We look for a minimum direct gap of 1.7 eV, to within 0.1 eV, among 9 crystals that contain sulfur, calculating the candidates one by one with PBEsol in VASP. All structures used here had first been relaxed with PBE.

The mean atomic mass of each candidate is already known and is listed below.

```
candidate          mean atomic mass (u)
Zr2HfTiS8 (P-4m2)                    55
SnPb2S4 (Ama2)                       94
Ba2SnS4 (Ama2)                       75
MgHgS2 (Cm)                          72
ZnSO4 (I-4)                          27
Mg6ZnS7 (R-3m)                       31
HgPbS2 (P3m1)                       118
Sr2SnS4 (Ama2)                       60
Ca2SnS4 (Ama2)                       47
```

Among crystals that contain sulfur, a higher mean atomic mass has mostly gone together with a smaller minimum direct gap in earlier results. This helps us decide which candidate to try.

1. Starting with Ba2SnS4, we get 2.3 eV.
2. To bring the result down, we choose SnPb2S4, whose mean atomic mass is higher at 94 u. The calculation gives 1.7 eV.

Its value matches the target of 1.7 eV within the tolerance, so this is the crystal the search was meant to find.